## Finding a crystal with a given work function among films with (11-20) faces that contain copper

Among 12 films with (11-20) faces that contain copper, we look for one with a work function of 4.19 eV, within 0.04 eV. The work function is calculated for one candidate at a time with PBEsol in VASP 6.6.1.

Earlier calculations already provide the mean nearest-neighbour distance of each candidate, as listed below.

| candidate | crystal structure | film | mean nearest-neighbour distance (Å) |
|---|---|---|---|
| TiAl3Cu(11-20) | P3m1 | 8.3 Å | 2.556 |
| AlCu(11-20) | WC type | 12.4 Å | 2.500 |
| Al2CoCu3(11-20) | R-3m | 3.9 Å | 2.403 |
| CoNiCu(11-20) | P3m1 | 6.2 Å | 2.367 |
| NaCu4S4(11-20) | P-3m1 | 7.5 Å | 2.240 |
| LaCuGe(11-20) | P6_3/mmc | 8.6 Å | 2.610 |
| CrCuS2(11-20) | R3m | 3.5 Å | 2.218 |
| NiCu3(11-20) | R-3m | 7.5 Å | 2.416 |
| MgCu3(11-20) | R-3m | 8.1 Å | 2.477 |
| Al2NiCuPt(11-20) | P3m1 | 4.1 Å | 2.406 |
| CuAuSn2(11-20) | P-3m1 | 8.5 Å | 2.652 |
| CuBi(11-20) | NiAs type | 4.3 Å | 2.574 |

Earlier results for films with (11-20) faces that contain copper show that those with a larger mean nearest-neighbour distance mostly have a smaller work function. This trend guides the choice among the candidates. First in line is CuBi(11-20), with a result of 4.07 eV. Since the value falls short, the search moves to TiAl3Cu(11-20), whose mean nearest-neighbour distance of 2.556 Å is smaller. It gives 4.16 eV. With this, the target of 4.19 eV is met within the tolerance, and the search among the crystals is over.